**Adjustment of pressure toward a set volume per atom for MgSnN2 (R3m)**

The aim was to find the pressure at which the volume per atom of MgSnN2 (R3m) reached 13.1 Å³, within 0.1 Å³. Calculations with SCAN in VASP were used. Runs were possible only at 0, 2.5, 5, 7.5 and 10 GPa.

A first calculation at 0 GPa returned 14.0 Å³. The last value came out too high. As pressure lowers the volume per atom, the appropriate side was clear, and 2.5 GPa produced 13.8 Å³.

From a straight line through the last two points, the target lay at about 11.3 GPa. A run at the nearest available setting, 10 GPa, returned 13.1 Å³. This was close enough to 13.1 Å³ to end the search. In total it took three runs.